Among 11 crystals that contain selenium, one is sought whose transverse speed of sound equals 1.94 km/s, to within 0.04 km/s. Candidates are calculated one after another with PET-MAD-S 1.6, using UPET.

For each candidate the volume per atom is known from prior calculations, as set out below.

| candidate | volume per atom (Å³) |
|---|---|
| Cd12TeSeS10 (P1) | 26.33 |
| BeCdTeSe (P3m1) | 25.69 |
| K6NbVSe8 (R3) | 31.88 |
| GaCuSeS (P3m1) | 20.62 |
| Mg6TeSe3S2 (Pm) | 26.17 |
| Hf2Pt2SeS7 (Cm) | 21.87 |
| MgCu2Se2 (P-4m2) | 19.55 |
| Zn2Hg2SeS3 (Pmm2) | 23.43 |
| CuAg2AsSe4 (Aem2) | 24.32 |
| Si3SnSe7S (P1) | 27.13 |
| Sn2Pb2Te3Se (C2/m) | 32.51 |

Earlier results for crystals that contain selenium show that those with a larger volume per atom mostly have a lower transverse speed of sound, and this tendency guides the choice of candidates.

The search begins with BeCdTeSe, for which the calculation gives 2.15 km/s. Since the value exceeds the target, the search turns to a crystal with a larger volume per atom, namely Si3SnSe7S (27.13 Å³). The result is 1.94 km/s. This crystal is therefore the one sought, and the search concludes.